# Searching crystals of four elements for a wanted density

I want to find which of 12 crystals of four elements has a density of 4.53 g/cm³, within 0.10 g/cm³. I calculate the density one candidate at a time with r2SCAN+D3(BJ) in the unnamed code.

I already have the mean atomic mass for all candidates, as follows.

```
candidate	mean atomic mass (u)
Sc2AlInN4 (Cm)	36.0
MgCu2SiS4 (I-42m)	38.5
ZrTiSe2S2 (P2_1/m)	60.2
Cs2AuPI6 (P4/mmm)	125.5
Sc4AlGaN6 (C2/m)	30.0
GeSnSeS3 (P1)	61.1
ZnHgTeSe (R3m)	118.1
NaTi2HO5 (Cm)	22.2
AlB3PN3 (Pmm2)	16.6
AlGaIn2O6 (R3)	42.2
BaSnTeO2 (P4/mmm)	83.1
HfTiSi3Ge (C2)	63.9
```

I rely on a trend seen in earlier results for crystals of four elements: those with a higher mean atomic mass mostly have a higher density. The first run, on Cs2AuPI6, gives 5.50 g/cm³. The result is too high. Next is ZnHgTeSe, whose mean atomic mass is lower at 118.1 u, and it gives 6.88 g/cm³. ZnHgTeSe did not behave as the rule of thumb predicts and moved the value away from the target. I conclude that the mean atomic mass is not everything and continue. To bring the value down I go to a lower mean atomic mass: HfTiSi3Ge at 63.9 u gives 6.98 g/cm³. The rule of thumb fails for HfTiSi3Ge: the result moved away from the target. Clearly the mean atomic mass is not all that matters. I keep searching. To bring the value down I go to a lower mean atomic mass: AlB3PN3 at 16.6 u gives 2.41 g/cm³. Drawing a straight line through the two most recent results, the target corresponds to a mean atomic mass of roughly 38.5 u. Of the candidates left, MgCu2SiS4 (38.5 u) is nearest, and its result is 3.50 g/cm³. Going by a straight line through the last two results, the target lies near a mean atomic mass of 59.2 u. The closest remaining candidate is ZrTiSe2S2, at 60.2 u, which gives 4.47 g/cm³. So this is the one, found after six runs.